Tuning the band gap of NaF (rock salt) by share of F replaced by Br

The share of F replaced by Br that brings the band gap of NaF (rock salt) to 6.11 eV ± 0.10 eV is sought, using PBE in VASP. The available settings are limited to 0, 25, 50, 75 and 100 %. No other values can be run.

The search begins at 50 %, with a result of 4.47 eV.
The first value was too low. A run at 100 %, made to find the direction, gives 4.06 eV.
That step went the wrong way. At 25 %, on the opposite side, the result is 4.97 eV.
Continuing in the same direction to 0 % gives 6.09 eV.
The result lies within the tolerance, and no further runs are needed.